Search over biaxial strain in the (110) plane for a chosen mean nearest-neighbour distance of SrCu2O2 (I4_1/amd)

Target: a mean nearest-neighbour distance of 1.9700 Å for SrCu2O2 (I4_1/amd), within 0.0020 Å. Calculations with PBE in VASP search over biaxial strain in the (110) plane. Only the settings -2, -1, 0, +1 and +2 % are available for runs.

The search starts at -2 % and gets 1.9599 Å.
The current value is too low. As stretching a crystal usually moves its atoms apart, the search steps to -1 % and obtains 1.9692 Å.
The result lies within tolerance, and the search is complete after two runs.